Objective: find the biaxial strain in the (001) plane at which the density of Ti5C2N3 (C2/m) reaches 5.04 g/cm³, within 0.01 g/cm³. Method: PET-OMat-S calculations in UPET. Runs are available only at the following settings: 0, +0.5, +1 and +1.5 %.

At 0 %, the first result is 5.15 g/cm³.

Status: too high. Because stretching a crystal usually lowers its density, the search moves to +0.5 %, which yields 5.11 g/cm³.

A straight line through the last two runs reaches the target at about +1.38 %. The nearest available setting is +1.5 %, which gives 5.04 g/cm³.

The result meets the target of 5.04 g/cm³ within tolerance. The search ends after three runs.

The table below lists every run described above, in order of execution.

| strain (%) | density (g/cm³) |
|---|---|
| 0 | 5.15 |
| 0.5 | 5.11 |
| 1.5 | 5.04 |